At which pressure does the band gap of CsPb2Cl5 (I4/mcm) reach 3.553 eV, within 0.007 eV? Answered by PBEsol calculations in GPAW. The settings are limited to 0, 1, 2 and 3 GPa.

Beginning at 0 GPa: 3.692 eV. Value too high at the extreme setting of the first run. That leaves settings on one side only. Next: 2 GPa, giving 3.597 eV. A straight line through the last two results points to about 2.9 GPa. 3 GPa is the nearest setting and gives 3.552 eV. The target of 3.553 eV is met within tolerance, so the search stops here.

The runs described above are listed below in the order they were made.

\begin{tabular}{lr}
\hline
pressure (GPa) & band gap (eV) \\
\hline
0 & 3.692 \\
2 & 3.597 \\
3 & 3.552 \\
\hline
\end{tabular}